Finding a crystal with the wanted band gap among crystals that contain silicon

I looked for a crystal among 12 crystals that contain silicon with a band gap of 7.0 eV, give or take 0.2 eV. Each candidate was calculated in turn with mBJ in VASP 6.6.1. All structures come from an earlier relaxation with PBE. The candidates, with their known mean atomic mass:

\begin{tabular}{lr}
\hline
candidate & mean atomic mass (u) \\
\hline
SiO2 (R32) & 20.0 \\
Zr3Si2GeN8 (Pm) & 36.8 \\
ZrSi2O6 (C222) & 27.0 \\
Zr3Si3N8 (R-3m) & 33.6 \\
SiSn2CO8 (C2) & 33.8 \\
Si3P4 (P6\_3/m) & 29.7 \\
Zr2Si2GeSnN8 (Pm) & 38.7 \\
Zr2TiSiO8 (Cmm2) & 32.2 \\
TiPtSi (half-Heusler) & 90.3 \\
Si2GeO6 (C2) & 25.0 \\
SiSnSe4 (Fmm2) & 77.1 \\
HfSi2SnO8 (P-4) & 40.1 \\
\hline
\end{tabular}

Earlier results for crystals that contain silicon show that those with a higher mean atomic mass mostly have a smaller band gap. I used this to guide the choice.

First candidate: SiSn2CO8, with 4.4 eV. That is too low, so next is a crystal with a lower mean atomic mass: SiO2, with 20.0 u. It gives 9.0 eV. That is too high, so next is a crystal with a higher mean atomic mass: Zr3Si3N8, with 33.6 u. It gives 2.0 eV. A straight line through the last two results puts the target at a mean atomic mass of about 23.9 u. The nearest candidate left is Si2GeO6 (25.0 u), and it gives 6.9 eV. That matches the target of 7.0 eV within the tolerance, so this crystal is the one, found after four runs.